# How to tune the minimum direct gap of InAlN2 (P-4m2) through the pressure

At which pressure does the minimum direct gap of InAlN2 (P-4m2) reach 2.308 eV? We allow a tolerance of 0.009 eV and find the answer with HSE06@PBE calculations in GPAW 26.7.0. Before these calculations, the crystal structures had been relaxed with PBEsol. It helps to know from the start that runs are possible only at 0, 1.5, 3 and 6 GPa and at no setting in between.

As a starting point we choose 0 GPa, and the calculation gives 2.253 eV.

A value that is too low at an extreme setting narrows the search a good deal: only the settings on one side are left. Following this, we move on to 1.5 GPa. The calculation gives 2.302 eV.

That result lies within the tolerance, and we can stop here. The search took two runs.